Our target is a minimum direct gap of 1.19 eV for GaIn3O6 (R3), within 0.01 eV. We vary the biaxial strain in the (0001) plane and calculate each setting with PBE in the unnamed plane-wave code. We restrict the search to -1.2, 0, +1.2 and +2.4 %, since the setup allows runs at these settings only.

We begin with a run at 0 %, which gives 1.28 eV. Since the value is too high and one point gives no direction, we make a second run at +2.4 %. It yields 1.07 eV.

A straight line through the last two runs reaches the target at about +1.0 %. The nearest available setting is +1.2 %, and it gives 1.19 eV. This falls within the tolerance, which completes the search in three runs.